# Ti2N (I4_1/amd): setting the volume per atom by pressure

The goal is the pressure at which Ti2N (I4_1/amd) has a volume per atom of 12.364 Å³, to within 0.030 Å³. Runs use PBE in CP2K 2026.2. Runs are restricted to 0, 2.5, 5 and 7.5 GPa, and no other settings can be requested.

We start at 0 GPa and obtain 12.764 Å³. So far the result is too high. It is known that pressure lowers the volume per atom, so 5 GPa is the next setting to try. It gives 12.425 Å³. This moves toward the target without reaching it. Going on to 7.5 GPa gives 12.272 Å³. No setting reaches the target. 5 GPa and 7.5 GPa are neighbouring settings whose results bracket 12.364 Å³, but neither lies within the tolerance. The closer one is 5 GPa, with 12.425 Å³. A straight line between the two results reaches the target at about 6.0 GPa.